### Finding the biaxial strain in the (001) plane at which NaNbO3 (Pna2_1) has a given band gap

The task is to find the biaxial strain in the (001) plane at which NaNbO3 (Pna2_1) has a band gap of 2.84 eV. A deviation of 0.01 eV is allowed. Each run is a calculation with PBE, done in Quantum ESPRESSO. The atomic positions and cells had already been relaxed with LDA. A calculation is possible at -1.5, 0, +1.5 and +3 %, but at no other setting.

First, a run at 0 %. This gives 2.75 eV. Too low. With one point we cannot tell which way to move. So we try -1.5 %. The result is 2.84 eV. The result lies within the tolerance. We are done after two runs.